Finding the biaxial strain in the (010) plane that gives Sc2Ti2O7 (C2/m) a specified volume per atom

This problem asks for the biaxial strain in the (010) plane that brings the volume per atom of Sc2Ti2O7 (C2/m) to 13.15 Å³, within 0.01 Å³. Each run is a PBEsol calculation in VASP 6.6.1. A run may be performed at each of the settings -0.75, 0, +0.75 and +1.5 %, but at no other setting.

The search begins at +0.75 %, where the result is 13.08 Å³. The result so far is too low, and since stretching a crystal usually gives it more volume, the setting +1.5 % is the appropriate next step. It gives 13.15 Å³. This is within the tolerance, and the search ends here.